At which pressure does the lattice parameter b of Al3Ga3Bi2Sb3As (Cm) reach 13.033 Å? We allow a tolerance of 0.020 Å and find the answer with PBE calculations in GPAW 26.7.0. The settings available to us are limited to 0, 1.5, 3, 4.5 and 6 GPa, so the search has to stay within these values.

The first run, at 0 GPa, gives 13.169 Å. At this point the result is too high. Here a basic fact helps us: pressure usually shortens the lattice parameters. Following it, we choose 3 GPa for the next run and obtain 12.913 Å. If we draw a straight line through the last two results, it meets the target at roughly 1.6 GPa. We take the closest available setting, 1.5 GPa, and get 13.026 Å. That result lies within the tolerance, and we can stop here. The search took three runs.